Screening of crystals that contain tellurium for a wanted effective hole mass

Among 12 crystals that contain tellurium, one with an effective hole mass of 0.344 mₑ, within 0.040 mₑ, is sought. The effective hole mass is calculated for one candidate after another with PBE in the unnamed plane-wave code.

For each candidate, the minimum direct gap from earlier calculations is shown in the table.

| candidate | structure | minimum direct gap (eV) |
|---|---|---|
| InBiTeS2 | Imm2 | 1.4 |
| Pb6TeSe5 | P3m1 | 0.9 |
| ZnCdTe2 | P-4m2 | 0.7 |
| LiYTe2 | R3m | 2.1 |
| MgZn2PbTe4 | P-4m2 | 1.3 |
| Zn4Cd4Te7S | Cm | 0.5 |
| Zn3Cd3TeSe3S2 | P31m | 0.9 |
| Na4CaTe2Cl2 | I4/mmm | 1.4 |
| ZnPbTeSe | R3m | 1.4 |
| Zn3CdTe2SeS | Cm | 0.7 |
| FeTeS | Pmn2_1 | 0.5 |
| ZnCd2Te3 | Imm2 | 0.7 |

Earlier results for crystals that contain tellurium indicate that a larger minimum direct gap mostly comes with a larger effective hole mass, and the candidates are chosen with this in mind.

1. As the first candidate, Na4CaTe2Cl2 is calculated, and its effective hole mass comes out as 0.625 mₑ.
2. As the value is too high, Pb6TeSe5 is calculated next, its minimum direct gap being smaller at 0.9 eV. The result is 0.345 mₑ.

With this result, the search is concluded. This crystal meets the target.